This entry finds the biaxial strain in the (001) plane at which the mean nearest-neighbour distance of BaFeCoAs2 (I-4m2) reaches 2.5362 Å, within 0.0008 Å. Calculations with MACE-MPA-0 in MACE supply each value. Only the settings -2, -1, 0, +1 and +2 % are available for this search.

Starting at 0 %, the calculation gives 2.5377 Å.

The current value is too high. It is known that stretching a crystal usually moves its atoms apart. This points the search to -1 %, and the run there gives 2.5338 Å. The settings -1 % and 0 % are neighbours, and the target of 2.5362 Å lies between their results, but neither result falls within the tolerance. The closest is 0 %, with 2.5377 Å. A straight line between the two results reaches the target at about -0.4 %.